A target maximum zone-centre phonon frequency without LO shift among crystals of space group Cmcm

The search looks among 9 crystals of space group Cmcm for one with a maximum zone-centre phonon frequency without LO shift of 355 cm⁻¹, within 20 cm⁻¹. Each candidate is calculated in turn with PBE in VASP 6.6.1. Earlier calculations provide the volume per atom of all candidates. They are collected in the table below.

```
candidate,volume per atom (Å³)
Li2AgSb,20.71
Li2AuP,16.97
WSiGe,14.55
CuAgS,19.17
BaSi,31.89
CaBi2O4,15.98
MgSeO4,12.73
K2PdAs2,29.30
NbAsO4,13.77
```

Earlier results for crystals of space group Cmcm show that those with a larger volume per atom mostly have a lower maximum zone-centre phonon frequency without LO shift. This trend guided the choice of candidates.

The first candidate is Li2AuP. Its maximum zone-centre phonon frequency without LO shift is 421 cm⁻¹. The result is above the target. So the next candidate has a larger volume per atom: Li2AgSb, at 20.71 Å³. It gives 355 cm⁻¹. This is the crystal that was looked for. No further crystals were checked.